Finding the right biaxial strain in the (100) plane for a chosen in-plane stress in Cu2HgGeS4 (I-42m)

We set out to find which biaxial strain in the (100) plane gives Cu2HgGeS4 (I-42m) an in-plane stress of 1.40 GPa, within 0.20 GPa, by calculating with HSE06 in the unnamed plane-wave code. The choice is limited, as the calculations can be carried out only at -2, -1, +1 and +2 %.

A first calculation at -1 % comes out at -0.81 GPa.

Because more stretching needs more tensile stress, a value that is too low points towards +2 %. Running that setting yields 1.53 GPa.

Close enough to the target of 1.40 GPa, that result ends the search.